### Searching among crystals of space group R-3m for a chosen elastic constant C33

This section asks which of 14 crystals of space group R-3m reaches an elastic constant C33 of 43 GPa, to within 10 GPa. Candidates are calculated one by one with SevenNet-0 in SevenNet. The table below lists the volume per atom for each candidate. The values come from earlier calculations.

```
candidate,volume per atom (Å³)
Pb2SeS,28.6
LiSbF4,13.2
Ti3Mo2,16.1
Zn2Al3GaO8,10.0
K4NaCuSb2,34.4
ZnCd4O5,12.9
InCuF4,12.8
AlAu,17.5
AlCu,13.7
ScCuSe2,25.6
AlAg,17.0
ScAlN2,10.0
LaAgO2,19.8
Ca2TeO,22.9
```

For crystals of space group R-3m, earlier results link volume per atom and elastic constant C33. Those with a larger volume per atom mostly have a lower elastic constant C33. This relation guides the choice.

Ca2TeO is calculated first. The result is 88 GPa. The result is above the target. The next candidate, ScCuSe2, has a larger volume per atom of 25.6 Å³ and gives 188 GPa. The rule of thumb fails for ScCuSe2, whose result moved away from the target. The volume per atom does not determine everything. Since the result is too high, K4NaCuSb2 is chosen next for its larger volume per atom of 34.4 Å³. It yields 35 GPa. With this result, the target of 43 GPa is met within the tolerance. The crystal sought has thus been found.